The aim was to find which of 12 crystals of space group R-3m had a density of 7.39 g/cm³, within 0.30 g/cm³. The density was calculated for one candidate at a time with PET-OMat-S in UPET 0.3.1. The candidates and their known mean atomic masses are listed below.

```
candidate   mean atomic mass (u)
Mn2SeS                        55
Sn8Te4SeS3                   102
K3NaFeCl6                     37
Hf2CN                         96
Ba2TeS                       109
NbW4                         166
Al4NiIrRu2                    70
Hf2V4C5                       56
CoNi2Cu2                      61
Hf5GeN8                       77
Co3Ru2Si10                    44
CuPdSi4                       47
```

For crystals of space group R-3m, earlier results indicated that the density was mostly higher when the mean atomic mass was higher. Candidates were picked on that basis. First, K3NaFeCl6 was calculated. Its density came out as 2.06 g/cm³. Since the value fell short of the target, Hf2CN was chosen for its higher mean atomic mass of 96 u. Its result was 13.12 g/cm³. Linear estimate of the mean atomic mass at the target: about 65 u. Nearest remaining candidate: CoNi2Cu2 (61 u). Result: 9.04 g/cm³. From the last two points, a straight line gave about 47 u for the mean atomic mass at the target. CuPdSi4, with 47 u, was nearest among those left and gave 5.00 g/cm³. A linear estimate from the last two results placed the target near a mean atomic mass of 55 u. The closest candidate left was Mn2SeS, at 55 u, which gave 5.23 g/cm³. Below target, so the search moved to a higher mean atomic mass: Hf2V4C5 (56 u) gave 8.09 g/cm³. The search ended without a match. Based on the results so far and the rule that guided the search, the wanted crystal was expected to have a mean atomic mass between 55 u and 56 u, but no untried candidate fell in that range. The closest result was that of Hf2V4C5, at 8.09 g/cm³.